This search varies the biaxial strain in the (11-20) plane for Y2ScInN4 (R3m). The target is a strain normal to the plane of 1.535 %, give or take 0.100 %. The calculations use PBEsol in VASP 6.6.1. Runs are possible only at -2.4, -1.2, +1.2 and +2.4 %.

The search begins with a run at +2.4 %, which gives -1.303 %. So far the result is too low. Since a crystal that is stretched in a plane usually gets thinner across it, the next run uses -1.2 %. The result is 0.738 %. A straight line through the two latest points suggests -2.6 %. Running at -2.4 %, as close as the settings allow, gives 1.547 %. This is close enough to the target of 1.535 %. The search is complete.

All runs described above are listed here in order.

```
strain (%)  normal strain (%)
2.4                    -1.303
-1.2                    0.738
-2.4                    1.547
```